Biaxial strain in the (010) plane and the effective electron mass of LaScSi2O7 (C2): locating a target value

Exercise: at which biaxial strain in the (010) plane does the effective electron mass of LaScSi2O7 (C2) reach 2.728 mₑ, within 0.010 mₑ? We answer this with calculations using PBE in VASP. Calculations are available only at 0, +0.8, +1.6 and +2.4 %.

First, a run at 0 %. This gives 2.474 mₑ. Step 2. The value from the first run is too low. That run used an end setting, so all remaining settings lie on one side of it. We take +1.6 % next. The result is 2.624 mₑ. A linear estimate from the last two runs gives about +2.71 %. The nearest available setting is +2.4 %. There we get 2.723 mₑ. That is within the tolerance, and no further run is needed.